The aim was to find, among 13 crystals that contain cobalt, a crystal with a volume per atom of 10.2 Å³ within 0.3 Å³. Calculations used PBE+U in VASP, one candidate after another. The mean atomic mass of each candidate is known and given in the table.

| candidate | structure | mean atomic mass (u) |
|---|---|---|
| GdAl4Co | Pmma | 54.02 |
| Ba3ScCoO6 | R-3c | 55.62 |
| La2GaCoO6 | R-3 | 50.25 |
| Nb2Mn2CoO8 | C2/c | 37.12 |
| KCoPbO4 | Pnma | 52.75 |
| Li2Cr3CoO8 | P-1 | 25.49 |
| CoWO3F | P2_1/c | 51.63 |
| MgCr4CoO8 | F-43m | 29.94 |
| Cs4MnCo3F12 | C2/m | 49.57 |
| Eu3MnCoC6 | P6_3/m | 58.35 |
| MgCo2SnO6 | Amm2 | 35.69 |
| CsCoBO3 | P2_12_12_1 | 41.77 |
| NaCoAs3O9 | Cc | 32.19 |

Among crystals that contain cobalt, a higher mean atomic mass mostly goes with a larger volume per atom, according to earlier results. This trend guided the search.

1. The first candidate is CoWO3F. Its volume per atom is 11.6 Å³.
2. The value is too high. The next candidate, Cs4MnCo3F12, has a lower mean atomic mass of 49.57 u and gives 17.3 Å³.
3. With Cs4MnCo3F12, the value moved away from the target. The mean atomic mass is therefore not all that matters, and we continued the search. To lower the result, we chose Li2Cr3CoO8, whose mean atomic mass is lower (25.49 u). This gives 10.1 Å³.

The target is met by Li2Cr3CoO8, at 10.1 Å³.